Which of 9 crystals of space group P1 has a minimum direct gap of 0.8 eV, within 0.1 eV? Minimum direct gap is calculated one candidate at a time with PBEsol in VASP 6.6.1. Each candidate already has a calculated volume per atom, listed below.

| candidate | volume per atom (Å³) |
|---|---|
| Si3GeSeN4O | 13.069 |
| Al12BiSb2As3P6 | 23.224 |
| GaIn5As2P4 | 25.288 |
| ZrHf2SnO8 | 11.585 |
| AlGaIn2Se6 | 26.860 |
| Ga2TeSe2 | 26.553 |
| Al3In5N8 | 13.378 |
| BaPb2As2O8 | 15.253 |
| Si2As3PO14 | 10.422 |

In earlier results for crystals of space group P1, the minimum direct gap is mostly smaller when the volume per atom is larger. This is used to pick candidates. Beginning with Si3GeSeN4O, the result is 3.6 eV. The result is too high, so AlGaIn2Se6 follows, its volume per atom larger at 26.860 Å³. Result 0.8 eV. It is within tolerance, so this is the crystal sought.